The question was which of 8 crystals of space group Pmm2 that contain oxygen has a band gap of 3.404 eV, within 0.060 eV. I calculated the band gap one candidate at a time with PBE in ABINIT. For the geometries, I used structures relaxed with PBEsol. Below is the mean atomic mass of each candidate, which was known beforehand.

```
candidate  mean atomic mass (u)
K2TaNbO6                     45
BaHf2PbO6                    80
TiSnPb2O6                    68
KHf2BiO6                     70
Sr2TiSnO6                    44
Sr2HfTiO6                    50
Ba2TiSnO6                    54
Nb2O5                        38
```

Earlier results for crystals of space group Pmm2 that contain oxygen show that those with a higher mean atomic mass mostly have a larger band gap as well, so I used that to guide the choice. The first candidate was K2TaNbO6, and its band gap came out as 2.007 eV. Since the result was too low, I moved to a crystal with a higher mean atomic mass, TiSnPb2O6 (68 u), and got 2.192 eV. With the result too low, BaHf2PbO6 came next because of its higher mean atomic mass (80 u). It gave 3.589 eV. Too high, so I picked KHf2BiO6, whose mean atomic mass of 70 u is lower. Its result was 3.413 eV. This one fits, and the search ended after four runs.